So for ScN (rock salt), we're looking for the share of Sc replaced by In where the heat capacity at 300 K comes out at 21.29 J/(K·mol of atoms), within 0.10 J/(K·mol of atoms). The runs are PBEsol, done in Quantum ESPRESSO. The choices are 0, 25, 50, 75 and 100 %. Those are the only settings we can run.

The first run is at 50 %, and it gives 20.67 J/(K·mol of atoms). The value is too low. To see which way it moves, we need a second run. At 0 % it's 19.03 J/(K·mol of atoms).

The straight line through the last two results reaches the target near 69 %. So next is 75 %, the closest we have. That gives 21.27 J/(K·mol of atoms). That is inside the tolerance. We end the search after three runs.